We want the in-plane stress of Al2NiAg (R3m) to be 2.9 GPa, within 0.6 GPa, and vary the biaxial strain in the (0001) plane to get there. The calculations use PW91 in SIESTA. The available settings are -3, -1.5, +1.5 and +3 %. Runs at other values are not possible.

Starting at -1.5 %, the value comes out as -3.3 GPa.

Current value: too low. Because more stretching needs more tensile stress, the search moves toward +1.5 %. Result: 2.7 GPa. This is within the tolerance, so the search stops here.